This section asks what share of N replaced by P brings the bulk modulus of BN (wurtzite) to 179 GPa. A tolerance of 4 GPa applies, and the calculations use PBEsol in VASP. The accessible settings are limited to 0, 25, 50, 75 and 100 %.

The first setting tried is 100 %. It gives 170 GPa. The first run used an extreme setting, and its value was too low. Only settings on one side therefore remain. The next run uses 50 %. It gives 229 GPa.

The results at 50 % and 100 % bracket the target. A run at 75 %, which lies between them, gives 191 GPa. A linear interpolation between the results for 75 % and 100 % reaches the target of 179 GPa at about 89 %. That point lies between two available settings. Neither of them meets the tolerance. The closest result is 170 GPa, for 100 %.